Finding the pressure that gives Pb5Te2SeS2 (I4mm) a target lattice parameter a

We ask at which pressure the lattice parameter a of Pb5Te2SeS2 (I4mm) reaches 4.4001 Å, within 0.0030 Å, and answer with PET-MAD-S 1.6 calculations in UPET 0.3.1. Runs are available at 0, 0.5, 1, 1.5 and 2 GPa and at no other setting.

At 0 GPa, the first calculation yields 4.4290 Å. With the value too high, the study turns to the side that the physics favours, because pressure usually shortens the lattice parameters. It runs 0.5 GPa and obtains 4.4138 Å. The last two runs define a straight line that hits the target at about 0.95 GPa. We calculate at the nearest available setting, 1 GPa, which gives 4.3995 Å. The result lies within the tolerance, which ends the search after three runs.